What we set out to find was the share of Cu replaced by Ni that brought the bulk modulus of Cu (fcc) to 202 GPa within 3 GPa, using PBEsol calculations in the unnamed plane-wave code. Only the settings 0, 25, 50, 75 and 100 % are admissible for the calculations.

We opened with a run at 0 %. It returned 169 GPa.

That first run, at the outermost setting, gave a value that was too low. Nothing lay past it, so we went the other way to 25 %, and the result was 184 GPa.

A straight line through the last two runs reached the target at about 55 %. The nearest setting available was 50 %, and it gave 201 GPa.

So we had hit the target within the tolerance and stopped.